# Dependence of the lattice parameter a of TiCoSb (half-Heusler) on share of Sb replaced by As

Target: lattice parameter a of TiCoSb (half-Heusler) equal to 5.637 Å ± 0.020 Å, varying the share of Sb replaced by As. Method: PBE, run in VASP 6.6.1. The set of permitted settings is restricted to 0, 25, 50, 75 and 100 %.

At 50 % the calculation yields 5.755 Å. Too high. With one point the direction is undetermined, so the next run is at 75 %: 5.683 Å.

A straight line through the two most recent runs puts the target at roughly 91 %. The next run uses 100 %, the closest possible setting, and yields 5.606 Å. Between the neighbouring settings 75 % and 100 % the result passes 5.637 Å, yet both results lie outside the tolerance. The best available setting is 100 %, giving 5.606 Å. A linear estimate puts the target at roughly 90 %.